Screening crystals of space group Imm2 for a target value of estimated Vickers hardness

This section follows a search among 9 crystals of space group Imm2 for an estimated Vickers hardness of 6.71 GPa, within 0.08 GPa, in which the candidates are calculated one at a time with PBEsol in VASP. Previous calculations have already established the bulk modulus of the candidates, and these values are listed here.

| candidate | bulk modulus (GPa) |
|---|---|
| Al3AsPN | 101.7 |
| AlB2Sb3 | 82.1 |
| Ga3AsN2 | 126.9 |
| Al3Ga2As3P2 | 77.0 |
| Ga3As2P | 74.3 |
| InB2Sb2As | 83.9 |
| AlGa2As2P | 75.5 |
| Al4BSb5 | 59.4 |
| Al3B2As3P2 | 96.8 |

Previous calculations on crystals of space group Imm2 indicate that the estimated Vickers hardness is mostly higher where the bulk modulus is higher. This relation, limited to crystals of space group Imm2, is used to choose the next candidate.

A first calculation, for Ga3AsN2, gives 10.61 GPa.

To bring the result down, a crystal with a lower bulk modulus is chosen, namely AlGa2As2P at 75.5 GPa, and it yields 6.68 GPa.

The value lies within the tolerance, so this is the crystal the search was meant to find.